**Selecting a crystal with a target elastic constant C44 from crystals that contain aluminium**

Among 9 crystals that contain aluminium, the aim was to find one with an elastic constant C44 of 41.7 GPa within 6.0 GPa. The elastic constant C44 was calculated for one candidate at a time with PBEsol in CP2K 2026.2.

Previously calculated values of the volume per atom for the candidates are summarised below.

```
candidate     structure  volume per atom (Å³)
AlPN2               R3m                10.483
VAlFe2          Heusler                11.288
SrAlGeH            P3m1                19.410
AlCd2AgSe4        I-42m                26.596
AlFe2W          Heusler                12.156
AlN         zinc blende                10.606
GaAlSb2             R3m                29.808
AlInS3         P6_3/mmc                20.630
AlN           rock salt                 8.398
```

Earlier results for crystals that contain aluminium had shown a tendency for those with a larger volume per atom to have a lower elastic constant C44, and the search made use of this. A first calculation for GaAlSb2 yielded an elastic constant C44 of 25.9 GPa. As the last result was too low, the search moved to a smaller volume per atom and took AlCd2AgSe4 (26.596 Å³), giving 23.2 GPa. With AlCd2AgSe4, the value departed from the target, contrary to the guide. Since the volume per atom was evidently not the only influence, more candidates were tried. The next candidate, AlInS3, was chosen for its smaller volume per atom of 20.630 Å³, because the previous value was too low. It gave 43.8 GPa. This value agreed with the target of 41.7 GPa within the tolerance, and the crystal was taken as the one sought.